## The search for a specified minimum direct gap among crystals of two elements

Using PBE+D3 in SIESTA, we calculate the minimum direct gap of one candidate after another from 8 crystals of two elements until one comes within 0.10 eV of 1.81 eV. The geometries were not relaxed with the method used here but beforehand with PBE. The mean atomic mass is already known for every candidate and is listed in the table below.

```
candidate	structure	mean atomic mass (u)
SiC	P6_3mc	20.05
Ge3N4	P31c	39.13
GaN	wurtzite	41.87
Si3N4	P31c	20.04
RbGa3	I-4m2	73.66
Ge3N4	I-43d	39.13
Ge3N4	Fd-3m	39.13
AlN	wurtzite	20.49
```

Among crystals of two elements, a higher mean atomic mass has mostly gone together with a smaller minimum direct gap in earlier results, and this is used to choose among the candidates.

We start with AlN. Its minimum direct gap is 4.17 eV. Since the value exceeds the target, the next candidate should have a higher mean atomic mass. This is GaN, at 41.87 u, which yields 1.76 eV. The result fits the target, so this is the crystal in question. In all, two runs were made.